**The strain along [0001] under uniaxial stress that gives NaInO2 (R-3m) a chosen volume per atom**

The target is a volume per atom of 12.91 Å³ for NaInO2 (R-3m), within 0.01 Å³. The setting to vary is strain along [0001] under uniaxial stress. Each run uses SevenNet-0 in SevenNet 0.13.0. The settings at which a calculation may be performed are restricted to -2.25, -1.5, -0.75 and 0 %.

At −1.5 %, the first run yields 12.81 Å³. So far the result was too low. It is known that stretching a crystal usually gives it more volume. That pointed to 0 % as the next setting. The run gave 12.93 Å³. The results at −1.5 % and 0 % bracket the target. A run at −0.75 % lies in between. It gives 12.87 Å³. Result: no setting fits. The neighbours −0.75 % and 0 % straddle the target of 12.91 Å³. Both miss it by more than the tolerance. The closer value is 12.93 Å³, for 0 %. A straight line between the two results reaches the target at about −0.25 %.